Among 8 crystals that contain bismuth, the question is which has a refractive index of 1.98, within 0.02. To answer it, candidates are calculated in turn with PBE+D3(BJ) in VASP 6.6.1.

Values of the minimum direct gap for all candidates, known from earlier calculations, are given here.

```
candidate	minimum direct gap (eV)
BiCl3 (P-31m)	3.0
Bi2IBrO2 (P4mm)	2.0
AlBiO3 (R3c)	3.0
AlBiO3 (cubic perovskite)	2.0
BiI3 (C2/m)	2.3
Bi2BrClO2 (Imma)	2.6
BiSbI3Cl3 (P3)	2.2
BiSI (Pnma)	1.8
```

To choose among the candidates, we use what earlier results for crystals that contain bismuth show: a larger minimum direct gap mostly comes with a lower refractive index.

The first calculation, for BiSI, gives a refractive index of 3.22. The value is too high. A larger minimum direct gap should help, so BiCl3 (3.0 eV) is next. Its result is 1.99. This crystal is the one that was looked for, so the search ends here.